For HfMn3Fe3Ge6 (P2), the aim is a lattice parameter c of 5.0803 Å, within 0.0080 Å. The question is what share of Ge replaced by Si gets there, and PET-OMat-S calculations in UPET answer it. Not every setting is open to calculation. Runs can be carried out at 0, 16.7, 66.7, 83.3 and 100 % only.

The first run, at 100 %, gives 4.9147 Å.

With the first run at a limit of the range and its value too low, the remaining candidates all lie on one side. Trying 83.3 % next gives 4.9397 Å.

The last step went the right way but not far enough, so the next run goes further, to 16.7 %. It gives 5.0516 Å.

Closer, but not close enough. Pushing on to 0 % gives 5.0802 Å.

Close enough: the search is complete.